Looking for the biaxial strain in the (10-10) plane that puts the band gap of HgSe (P3_121) at 1.127 eV to within 0.006 eV, using r2SCAN+D3(BJ) calculations in VASP. The available settings are limited to 0, +1.5, +3 and +4.5 %, and the answer must be sought among these.

We started at +1.5 % and got 1.088 eV. That falls short, but one run isn't enough to pick a direction. At +3 % we get 1.123 eV. That is within the tolerance, so the search stops here after two runs.